### A crystal with a chosen effective electron mass from among crystals of space group Cm

The question here is which of 13 crystals of space group Cm has an effective electron mass of 0.073 mₑ, within 0.010 mₑ. The effective electron mass is calculated with GLLB-SC in GPAW, for one candidate at a time. The crystal structures used here had been relaxed beforehand with r2SCAN.

As a starting point, the following table lists the band gap for each candidate, as known from earlier calculations.

```
candidate,band gap (eV)
GaAlN2,4.64
Y2Sc3Al3N8,2.42
Cd3HgSe2S2,1.12
ScAl3N4,5.77
CaMg2CdSe4,3.70
Al5GaSb6,1.49
ZnCd5SeS5,2.18
Zn2BeHg3Te6,0.54
ZnCd3HgSe5,0.94
Ge4SnTe4Se,0.78
Zn4TeS3,1.72
Zn2CdHgTe4,0.83
Ge2Bi2Se5,0.88
```

The candidates are chosen with a rule drawn from earlier results for crystals of space group Cm, in which those with a larger band gap have mostly shown a larger effective electron mass. The search starts with ZnCd5SeS5, and the result is 0.159 mₑ. Being too high, this points towards a smaller band gap. The candidate Cd3HgSe2S2, with a band gap of 1.12 eV, gives 0.092 mₑ. A linear estimate through the last two points gives a band gap of about 0.82 eV for the target. The remaining candidate closest to this is Zn2CdHgTe4, with 0.83 eV, and the calculation gives 0.059 mₑ. Being too low, this points towards a larger band gap. The candidate ZnCd3HgSe5, with a band gap of 0.94 eV, gives 0.069 mₑ. The value lies within the tolerance, so this is the crystal the search was meant to find.